**Finding the biaxial strain in the (0001) plane that gives VS2 (CdI2 type) a chosen volume per atom**

The question is at which biaxial strain in the (0001) plane the volume per atom of VS2 (CdI2 type) reaches 16.03 Å³, within 0.04 Å³. We answer it with PBE+D3(BJ) calculations in GPAW. For this question, only the settings 0, +1.2, +2.4 and +3.6 % are open to us in the runs.

The starting point is +3.6 %, with a result of 16.78 Å³. Known from physics: stretching a crystal usually gives it more volume. With the current value too high, the search moves to +1.2 % and obtains 16.29 Å³. Drawing a straight line through the last two results, we expect the target near -0.1 %. The closest setting we can use is 0 %. It gives 16.02 Å³. This lies within the tolerance around the target of 16.03 Å³, so the search ends after three runs.